# Finding the pressure that gives Fe3Si (Fm-3m) a chosen mean nearest-neighbour distance

For Fe3Si (Fm-3m), we search for the pressure that gives a mean nearest-neighbour distance of 2.402 Å, within 0.003 Å, using PBE as implemented in GPAW. We compute this quantity only at 0, 5, 10 and 20 GPa.

Starting at 5 GPa, we obtain a value of 2.417 Å. The value so far is too high. Since pressure usually brings the atoms closer together, the next run uses 10 GPa, which gives 2.401 Å. This result lies within the tolerance, and the search ends.